The aim is to find, among 11 crystals that contain manganese, one with a density of 4.311 g/cm³ (tolerance 0.200 g/cm³). Candidates are calculated one by one using PBE in the unnamed code. Each candidate's mean atomic mass, known in advance, is as follows.

| candidate | structure | mean atomic mass (u) |
|---|---|---|
| CaMnS2 | I4_1/amd | 40 |
| Mn3Co2Ni | P4/mmm | 57 |
| CaMnO2 | I4_1/amd | 32 |
| MnH4Cl2O2 | C2/m | 18 |
| Ta2MnFe | P4/mmm | 118 |
| CaLi2Mn3O8 | R-3m | 25 |
| Nd2MnO4 | I4/mmm | 58 |
| LaMnCuIr2As12 | P-1 | 91 |
| V2MnCdO7 | C2 | 35 |
| MnZnO2 | P1 | 38 |
| Ba2ZrMnO6 | P4/mmm | 52 |

For crystals that contain manganese, earlier results link a higher mean atomic mass to a higher density in most cases, so candidates were chosen with this in mind. Starting with Mn3Co2Ni, the calculated density is 7.914 g/cm³. With the result too high, the next choice is CaLi2Mn3O8, which has a lower mean atomic mass (25 u). The calculation gives 3.542 g/cm³. Draw a straight line through the last two results. It reaches the target near a mean atomic mass of 31 u. The closest remaining candidate is CaMnO2 (32 u), and it gives 4.241 g/cm³. The search ends with this crystal, whose result is within the tolerance.